# Finding the strain along [11-20] under uniaxial stress at which CoPd (WC type) reaches a target transverse strain

Using LAMMPS with MEAM, we search for the strain along [11-20] under uniaxial stress that gives CoPd (WC type) a transverse strain of 0.445 %, accepting any result within 0.080 % of this value. Runs are available at -2.4, -1.2, +1.2 and +2.4 % and at no other setting.

At -2.4 %, the starting point of the search, the result is 0.791 %. As the current result is too high and a crystal that is stretched in one direction usually shrinks across it, the search continues on the side this indicates, with +1.2 %. That run gives -0.396 %.

Drawing a straight line through the two most recent results, we estimate that the target is reached near -1.4 %. We therefore run at -1.2 %, the closest available setting, and obtain 0.400 %. Since this falls inside the tolerance, the search ends, after three runs in total.